## Finding the pressure that gives Cu2ClF (P4/mmm) a set lattice parameter a

We calculate the lattice parameter a of Cu2ClF (P4/mmm) with PET-OMAD-S in UPET at several values of the pressure until it equals 3.3445 Å within 0.0080 Å. The available settings are 0, 2, 4 and 8 GPa, and no others.

At 0 GPa: 3.4948 Å. The current value is too high. As pressure usually shortens the lattice parameters, 4 GPa is the setting to try next. It gives 3.4024 Å. A linear estimate puts the target at about 6.5 GPa, so 8 GPa is next and gives 3.3412 Å. This lies within the tolerance. Done after three runs.

The runs are listed below in the order in which they were made.

| pressure (GPa) | a (Å) |
|---|---|
| 0 | 3.4948 |
| 4 | 3.4024 |
| 8 | 3.3412 |